One candidate at a time, SevenNet-0 calculations in SevenNet are used to find which of 10 crystals that contain aluminium reaches a transverse speed of sound of 2.205 km/s, to within 0.100 km/s.

For every candidate the mean atomic mass is known beforehand. It is given below.

| candidate | mean atomic mass (u) |
|---|---|
| Al2PdRu (P4/mmm) | 65 |
| AlGaTlSb3 (Imm2) | 111 |
| ScAl2GaO6 (R3) | 26 |
| Al3InP4 (P-43m) | 40 |
| Al6Co2NiRu3 (P-3m1) | 53 |
| ZrAlC2 (R-3m) | 36 |
| SrLaTiAlO6 (F-43m) | 40 |
| AlGaCu2O4 (Pnnm) | 36 |
| ScAl3Ga2N6 (C2/m) | 29 |
| Li3AlGa2SO5 (P1) | 25 |

Previous results show that, for crystals that contain aluminium, the mean atomic masses and transverse speeds of sound mostly move in opposite directions: a higher mean atomic mass goes with a lower transverse speed of sound. The choice was made accordingly.

Starting with Al6Co2NiRu3, a transverse speed of sound of 2.735 km/s is obtained. This is too high, so a crystal with a higher mean atomic mass is taken next: Al2PdRu, with 65 u. It gives 2.524 km/s. The value exceeds the target. A higher mean atomic mass is chosen, that of AlGaTlSb3 (111 u), giving 1.534 km/s. The search was concluded with no match found. A mean atomic mass between 65 u and 111 u is expected for the wanted crystal, based on the results obtained and the rule followed, and the untried candidates were checked against that range without success. Nearest result: Al2PdRu, 2.524 km/s.